The aim is to identify, among 10 crystals of space group P4/nmm, a crystal with a volume per atom of 11.7 Å³ within 0.4 Å³, calculating the volume per atom of one candidate after another with SevenNet-l3i5 in SevenNet. For each candidate, the table gives the mean atomic mass, which is known in advance.

| candidate | mean atomic mass (u) |
|---|---|
| ZrTiC2 | 40.8 |
| CaHF | 20.0 |
| BaZn2Ga2 | 81.5 |
| SrZn2Ga2 | 71.6 |
| MnAlGe | 51.5 |
| SnBrCl | 78.0 |
| ZrTaC2 | 74.0 |
| CaZn2Ga2 | 62.1 |
| LiAl2Hg2 | 92.4 |
| ZrAuSiAs | 97.8 |

For crystals of space group P4/nmm, earlier calculations indicate that where the mean atomic mass is higher, the volume per atom is mostly larger as well. This trend steers the search.

1. First to be calculated is MnAlGe, which comes out at 14.9 Å³.
2. The value is too high, which points to a lower mean atomic mass. The next choice, ZrTiC2 at 40.8 u, yields 11.7 Å³.

This meets the target of 11.7 Å³ within the tolerance, so this crystal is the match, after two runs.